### Search among crystals of space group Cm for a given band gap

The task is to find which of 9 crystals of space group Cm has a band gap of 1.74 eV, within 0.10 eV. The band gap is calculated for one candidate at a time with revPBE in SIESTA 5.4.2. The structures used here are those obtained from a relaxation with PBEsol. The mean atomic mass is already known for every candidate and is listed below.

```
candidate  mean atomic mass (u)
AlGa4InN6                  42.1
Ga2SiGeO7                  32.0
Al2GaP3                    36.1
Sn2Sb2Se5                  97.3
HfTi3O8                    37.5
Ge2Sb2Te5                 114.1
Al2SiGeO7                  24.2
In2Sn2Se5                  95.8
In2SiGeO7                  40.2
```

Previous results for crystals of space group Cm point to an opposing tendency, namely that a higher mean atomic mass mostly accompanies a smaller band gap. This informs the choice. For Sn2Sb2Se5, the first candidate, the calculation gave 0.00 eV. Too low. Following the rule of thumb, AlGa4InN6 was chosen next for its lower mean atomic mass of 42.1 u, and it gave 1.73 eV. The result matches the target of 1.74 eV, so this is the crystal that was looked for. The search took two runs.